For SrS (rock salt), we want the strain along [001] under uniaxial stress that gives a volume per atom of 26.89 Å³ within 0.02 Å³. Calculations with optB86b-vdW in VASP settle this. Runs are possible only at the following settings: -1, -0.5, 0, +0.5 and +1 %.

At 0 %, the first result is 27.10 Å³. So far the result is too high, and stretching a crystal usually gives it more volume. That points to -1 % as the next setting. It gives 26.90 Å³. This result is close enough to 26.89 Å³, so we stop here.